Calculations with LDA in GPAW 26.7.0 are used to identify which of 8 crystals of space group P3m1 reaches an effective hole mass of 0.9 mₑ, within 0.1 mₑ. The candidates are treated one at a time.

For each candidate, the minimum direct gap is already known from previous calculations:

| candidate | minimum direct gap (eV) |
|---|---|
| InBN2 | 0.93 |
| MgBeHgS3 | 1.28 |
| GaBN2 | 3.25 |
| AlBN2 | 5.32 |
| AlGaAsP | 1.18 |
| Al4SeS3 | 2.23 |
| GaB2As2P | 1.26 |
| WMoTeS3 | 1.31 |

Among crystals of space group P3m1, previous calculations indicate that a larger minimum direct gap usually goes with a larger effective hole mass. This trend informs which candidate to examine next.

The search starts with InBN2, which gives 0.4 mₑ.

Since the value is too low, the next candidate should have a larger minimum direct gap. GaBN2, with 3.25 eV, gives 0.7 mₑ.

Linear estimation gives a minimum direct gap of about 4.80 eV for the target. Among the candidates left, AlBN2 lies nearest at 5.32 eV, and its result is 0.9 mₑ.

This crystal fulfils the requirement, and no further candidates need to be examined.